**Matching a target mean nearest-neighbour distance in Mg2PCl (R3m) by varying the biaxial strain in the (0001) plane**

The task is set for Mg2PCl (R3m). At which biaxial strain in the (0001) plane does its mean nearest-neighbour distance come to 2.4505 Å, within 0.0020 Å? Calculations with PBE in GPAW 26.7.0 are used to answer this. The runs are limited to -2.4, -1.2, 0, +1.2 and +2.4 %.

A first run at 0 % gives 2.4745 Å.
The present value is too high. The side to search is set by a known relation: stretching a crystal usually moves its atoms apart. Accordingly -2.4 % is used. It yields 2.4499 Å.
With this, the tolerance is met after two runs. No further runs are made.